Runs with PBE in CP2K determine at which share of O replaced by S the density of LuYO3 (R32) comes to 5.5 g/cm³, within 0.1 g/cm³. The available settings are limited to 0, 16.7, 50, 83.3 and 100 %.

Starting at 83.3 %, the result is 5.2 g/cm³. This is too low, and one run does not show which way to go. A second run at 16.7 % gives 6.6 g/cm³. The target lies between the results at 16.7 % and 83.3 %, so 50 % is tried next. It gives 5.5 g/cm³. This lies within the tolerance, and the search is complete.